Target: a mean nearest-neighbour distance of 1.60 Å for BeO (wurtzite), within 0.01 Å. The setting varied is pressure, and each run is carried out with PBEsol in VASP. Only the settings 0, 5, 10 and 20 GPa are available for runs in this workflow.

Starting at 0 GPa gives a value of 1.65 Å. Because pressure usually brings the atoms closer together and the current value is too high, the workflow selects 10 GPa as the next setting. It returns 1.62 Å.

The last two runs, joined by a straight line, point to about 16.7 GPa. Running at the nearest available setting, 20 GPa, gives 1.60 Å. As this falls within the tolerance, the search is complete after three runs.